The aim is to find, among 10 crystals of space group I-4m2 that contain tin, a crystal with a density of 5.11 g/cm³, to within 0.07 g/cm³. Each candidate is calculated in turn with PET-OMat-S in UPET.

Each candidate's mean atomic mass is known in advance. The table gives it.

| candidate | mean atomic mass (u) |
|---|---|
| SnSeSN2 | 51.6 |
| GeSn2 | 103.3 |
| Si7Sn3 | 55.3 |
| Si3SnC2 | 37.8 |
| Si3Ge5Sn2 | 68.5 |
| In2SnSe4 | 94.9 |
| Ge4Sn | 81.8 |
| Ge2Sn3C | 85.6 |
| Si6SnC7 | 26.5 |
| Ge3SnPb2 | 125.2 |

Within crystals of space group I-4m2 that contain tin, earlier results link a higher mean atomic mass to a higher density in most cases. I let this steer the search.

The first candidate is GeSn2, and its density comes out as 5.32 g/cm³. The result is above the target. Next is In2SnSe4, whose mean atomic mass is lower at 94.9 u. It gives 5.73 g/cm³. Against the rule of thumb, In2SnSe4 moved the value away from the target. The mean atomic mass does not decide everything. Being too high, this result points to a crystal with a lower mean atomic mass. The choice falls on Si3Ge5Sn2 (68.5 u), which yields 4.57 g/cm³. The linear estimate from the last two runs is a mean atomic mass near 80.8 u. The closest remaining candidate is Ge4Sn, at 81.8 u. It gives 5.15 g/cm³. It matches the target of 5.11 g/cm³, and I stop after four runs.